**Finding the biaxial strain in the (0001) plane that gives CaCuP (P6_3/mmc) the right strain normal to the plane**

To settle which biaxial strain in the (0001) plane yields a strain normal to the plane of 1.295 % for CaCuP (P6_3/mmc), within 0.100 %, a series of PBEsol calculations was run in VASP 6.6.1. Runs are available at -1.5, -0.75, +0.75 and +1.5 % and at no other settings.

At -0.75 %, the opening run comes out at 0.606 %. It is known that a crystal that is stretched in a plane usually gets thinner across it. Since the value found so far is too low, the search shifts accordingly to -1.5 %, where the result is 1.264 %. That is within the tolerance, so the search ends there, after two runs.